# Strain along [1-100] under uniaxial stress required for a target mean nearest-neighbour distance in Al2Ga3Sb5 (R3m)

Calculations with MACE-MPA-0 in MACE were used to find the strain along [1-100] under uniaxial stress at which the mean nearest-neighbour distance of Al2Ga3Sb5 (R3m) came to 2.6845 Å, to within 0.0008 Å. Runs were available for -1.5, 0, +1.5 and +3 %, and only for these.

The first run, at -1.5 %, gave 2.6728 Å. The value so far was too low. Because stretching a crystal usually moves its atoms apart, the next run used 0 %, which gave 2.6845 Å. This lay close enough to 2.6845 Å, and the search was ended after two runs.